**A search for a set linear thermal expansion coefficient at 300 K across crystals of space group R-3m**

Among 11 crystals of space group R-3m, we look for one whose linear thermal expansion coefficient at 300 K equals 13.21 ×10⁻⁶/K within 0.30 ×10⁻⁶/K. VASP calculates the linear thermal expansion coefficient at 300 K at the LDA level for one candidate at a time.

The following table gives the bulk modulus of the candidates, taken from earlier calculations.

```
candidate	bulk modulus (GPa)
NaCoO2	170
CuScO2	162
ZnGeN2	231
NaRhO2	143
NaYS2	53
Ca2PI	41
CdGeN2	204
Sr2NCl	61
Ca2AsI	38
Ba2NCl	52
NaYSe2	46
```

For crystals of space group R-3m, earlier results link a higher bulk modulus to a smaller linear thermal expansion coefficient at 300 K in most cases, and the search follows this trend.

First, Ba2NCl yields 12.39 ×10⁻⁶/K.

The result falls short of the target. We move to a lower bulk modulus and take Ca2AsI (38 GPa), which yields 18.19 ×10⁻⁶/K.

Above target. Next comes NaYSe2, with a higher bulk modulus (46 GPa), and the result is 17.29 ×10⁻⁶/K.

After three runs, the search stops with no hit. The rule that guides it points to a bulk modulus from 46 GPa to 52 GPa, and the remaining candidates all lie outside that window. Ba2NCl comes closest, with 12.39 ×10⁻⁶/K.